CsRbGe2Cl6 (Pm): setting the transverse strain by strain along [100] under uniaxial stress

The goal is the strain along [100] under uniaxial stress at which CsRbGe2Cl6 (Pm) has a transverse strain of -0.47 %, to within 0.05 %. Runs use PBEsol in GPAW. Runs are only possible at the settings -1.6, -0.8, +0.8 and +1.6 %.

A first run at -1.6 % yields 0.57 %. A crystal that is stretched in one direction usually shrinks across it. With the value so far too high, the search continues at +0.8 %, which yields -0.25 %. From a linear estimate the target lies at about +1.44 %. Running at the nearest setting, +1.6 %, yields -0.48 %. This matches the target of -0.47 % within tolerance. The search stops after three runs.